This part of the data set records a search for the strain along [100] under uniaxial stress that brings the minimum direct gap of Al2GaPN2 (P2_1) to 2.51 eV, to within 0.01 eV, using calculations with PBE in VASP. Because runs are possible only at 0, +1, +2 and +3 %, any setting outside this list lies beyond what the data set can address.

A first calculation at 0 % returns 2.58 eV. The search began at one end of the settings, where the result turned out too high. Only one direction was left open after that, and the following run, at +1 %, gave 2.55 eV. A linear estimate from the last two runs places the target near +2.3 %, so the next run is made at the nearest available setting, +2 %. It yields 2.51 eV. This meets the target of 2.51 eV within the tolerance, and the search stopped after three runs in total.